At which number of layers does SnO (Pnma) have a minimum direct gap of 2.325 eV? A deviation of up to 0.030 eV is accepted. The search uses rVV10 calculations run in the unnamed plane-wave code. No runs can be made at settings other than 1, 2, 3 and 4 layers.

The first run is made at 4 layers. It gives 2.230 eV.

Step one took the extreme setting. The value came out too low. This leaves settings on a single side. 3 layers is chosen next. The result is 2.306 eV. The tolerance is met. The search concludes with two runs in total.